# On the strain along [010] under uniaxial stress required for a given mean nearest-neighbour distance of ZrHfN2 (Pmmn)

I searched for the strain along [010] under uniaxial stress that gives ZrHfN2 (Pmmn) a mean nearest-neighbour distance of 2.2610 Å, accepting a deviation of 0.0007 Å. All runs used PET-OMat-S with UPET. Calculations can only be run at the following settings: -2.25, -1.5, -0.75 and 0 %.

At 0 %, the calculation gives 2.2742 Å. At this point the result is too high. It is known that stretching a crystal usually moves its atoms apart, so the search moves to -1.5 %. This gives 2.2653 Å. A straight line through the last two runs reaches the target at about -2.22 %. The nearest available setting is -2.25 %, which gave 2.2610 Å. This meets the target within the tolerance. The search is complete after three runs.